# Which strain along [100] under uniaxial stress brings the uniaxial stress of SiGeO4 (Cmmm) to a set value

Using rigid-ion Morse in LAMMPS 22 Jul 2025, we calculate the uniaxial stress of SiGeO4 (Cmmm) at several values of the strain along [100] under uniaxial stress until it reaches −4.58 GPa, within 0.80 GPa. Here the available settings are -2.4, -1.2, +1.2 and +2.4 %, and results exist for no others.

Starting at +1.2 %, the result is 3.93 GPa.

We know that more stretching needs more tensile stress. With the value so far too high, this tells us to continue with −1.2 %, and that run yields −4.36 GPa. This meets the target of −4.58 GPa within the tolerance, which ends the search.